AlIr (CsCl type): setting the volume per atom by pressure

Using VASP 6.6.1 with revTPSS, we look for the pressure at which the volume per atom of AlIr (CsCl type) comes to 13.28 Å³, to within 0.01 Å³. At settings other than 0, 1.5, 3 and 6 GPa, no runs can be done.

Starting at 0 GPa yields 13.36 Å³. It is known that pressure lowers the volume per atom. With the current value too high, that points to 1.5 GPa, and the run there gives 13.28 Å³. The target of 13.28 Å³ is met within the tolerance, and the search is complete after two runs.